Using GPAW with PBEsol, we locate the thickness of a film with (100) faces at which NbSiAs (P4/nmm) reaches a density of states near the Fermi level of 0.378 states/eV per atom to within 0.010 states/eV per atom. The available settings are limited to 3.5, 6.9, 10.4 and 13.9 Å.

The first run, at 3.5 Å, gives 0.818 states/eV per atom. Because the first run already sits at the end of the available range and its result is too high, the search continues on the one remaining side with 10.4 Å, which yields 0.407 states/eV per atom. The value moves toward the target but does not reach it. We go further, to 13.9 Å, and obtain 0.379 states/eV per atom. This lies within the tolerance of the target, and the search ends here.

The next table records the complete sequence of runs described in this section, in the order in which we made them.

| thickness (Å) | DOS within 0.2 eV of the Fermi level (states/eV per atom) |
|---|---|
| 3.5 | 0.818 |
| 10.4 | 0.407 |
| 13.9 | 0.379 |